To find which of 11 crystals of space group P6_3mc reaches a band gap of 0.5 eV within 0.1 eV, the candidates are calculated in turn with PBEsol in CP2K.

Previous calculations have determined the formation energy of each candidate. These values are collected in the table below.

```
candidate,formation energy (eV/atom)
ZrTiRe4,-0.26
HgS,-0.22
TiSi2C3,-0.12
VAlC2,0.17
ZrC,-0.31
WSiC2,0.30
TaSiC2,0.07
CdS,-0.68
CdPbSe2,-0.44
Ca2GeO4,-2.29
ZnS,-0.85
```

Among crystals of space group P6_3mc, a higher formation energy has mostly gone with a smaller band gap in earlier results. This trend guides the choice of candidates.

1. The first calculation is for ZrTiRe4. Its band gap comes out as 0.0 eV.
2. The result is below the target. The search therefore moves to a crystal with a lower formation energy, ZnS (-0.85 eV/atom), which gives 2.0 eV.
3. The last two results, joined by a straight line, meet the target at a formation energy of about -0.41 eV/atom. Of the remaining crystals, CdPbSe2 (-0.44 eV/atom) is closest. It gives 0.9 eV.
4. From the last two points, a straight line predicts a formation energy of roughly -0.29 eV/atom. The nearest remaining crystal is ZrC, with -0.31 eV/atom. It yields 0.5 eV.

This crystal is the one that was looked for, so the search ends here.